The question is which biaxial strain in the (001) plane brings the mean nearest-neighbour distance of NiPd2SiGe2 (P-4m2) to 2.473 Å, within 0.002 Å. Each run uses PBEsol in VASP. Only the settings -3.6, -2.4, -1.2 and 0 % are available for runs.

A first calculation at 0 % yields 2.491 Å. So far the result is too high, and stretching a crystal usually moves its atoms apart. The search therefore moves to -2.4 %: 2.458 Å. The last two runs, joined by a straight line, point to about -1.3 %. -1.2 % is the closest available and gives 2.474 Å. That meets the target of 2.473 Å within tolerance. The search stops here, after three runs.